I looked for the strain along [001] under uniaxial stress that brings the mean nearest-neighbour distance of KLaTi2O6 (I-42m) to 2.0808 Å, within 0.0005 Å, using PBEsol in Quantum ESPRESSO. Keep in mind that runs are only possible at -1, 0, +1 and +2 %, so the answer has to be one of those settings.

I started at 0 % and got 2.0785 Å. As the value is too low and stretching a crystal usually moves its atoms apart, the search shifts to +2 %. That run gave 2.0838 Å. Going by a straight line through the previous two points, the target should be near +0.9 %. At +1 %, the nearest setting on offer, the result is 2.0810 Å. That's within the tolerance, so the search is done.